## Search over pressure for a target lattice parameter a in AlN (rock salt)

For AlN (rock salt), the pressure was sought at which the lattice parameter a equals 4.0625 Å to within 0.0020 Å, using SIESTA with PBE. The runs are restricted to the settings 0, 1.5, 3 and 6 GPa.

The first setting tested was 0 GPa, giving 4.0789 Å. As the result is too high and pressure usually shortens the lattice parameters, the search was moved accordingly. With 3 GPa, 4.0633 Å was obtained. The required value of 4.0625 Å is reproduced within the tolerance. No further settings were tried.